Which of 12 crystals of space group Cm that contain nitrogen has a density of 5.69 g/cm³, within 0.20 g/cm³? The density is calculated with MACE-MPA-0 in MACE, one candidate at a time. The candidates and their known mean atomic mass are as follows.

| candidate | mean atomic mass (u) |
|---|---|
| Al2InN3 | 35 |
| Zr4HfTiN6 | 56 |
| ZrTaNbN3 | 68 |
| Ga2In3As3N2 | 74 |
| TaNb5N10 | 49 |
| ScGa3In2N6 | 47 |
| MgCoGe2N4 | 36 |
| Sc3AlGaInN6 | 36 |
| HfSi2GeSn2N8 | 47 |
| B6AsP2N3 | 20 |
| VW3MoC4N | 76 |
| Sc2AlGa3P3N3 | 38 |

As a guide, earlier data on crystals of space group Cm that contain nitrogen show that the density is mostly higher for those whose mean atomic mass is higher.

1. The calculation for Sc3AlGaInN6, chosen first, gives a density of 5.45 g/cm³.
2. With the result too low, the search turns to a higher mean atomic mass. ScGa3In2N6, with 47 u, gives 5.79 g/cm³.

This crystal therefore meets the criterion, and the search stops after two runs.